Calculations with PBEsol in VASP 6.6.1 are used to search 9 crystals of space group P4/mmm. The target is a longitudinal speed of sound of 7.06 km/s, with a tolerance of 0.10 km/s. One candidate is calculated at a time.

The mean nearest-neighbour distance of each candidate is known from earlier calculations. The values are listed below.

| candidate | mean nearest-neighbour distance (Å) |
|---|---|
| InCuAu2 | 2.84 |
| CoRu2W | 2.64 |
| Sr2CaBiN | 2.72 |
| BaSrZr2O6 | 2.24 |
| Ru2WMo | 2.72 |
| HfTiC2 | 2.23 |
| ZrHfN2 | 2.26 |
| ZrHfGe2 | 2.69 |
| La2TeS | 3.07 |

We draw on earlier results for crystals of space group P4/mmm. In these, a larger mean nearest-neighbour distance usually comes with a lower longitudinal speed of sound. The search is guided accordingly.

The first candidate is CoRu2W. Its longitudinal speed of sound comes out as 6.30 km/s. The result lies below the target. We therefore turn to a crystal with a smaller mean nearest-neighbour distance: ZrHfN2, at 2.26 Å. Its value is 6.85 km/s. This is too low. The next candidate should have a smaller mean nearest-neighbour distance. We take HfTiC2, with a mean nearest-neighbour distance of 2.23 Å. It gives 7.30 km/s. The result lies above the target. We therefore turn to a crystal with a larger mean nearest-neighbour distance: BaSrZr2O6, at 2.24 Å. Its value is 7.08 km/s. The search is complete after four runs. This is the crystal sought.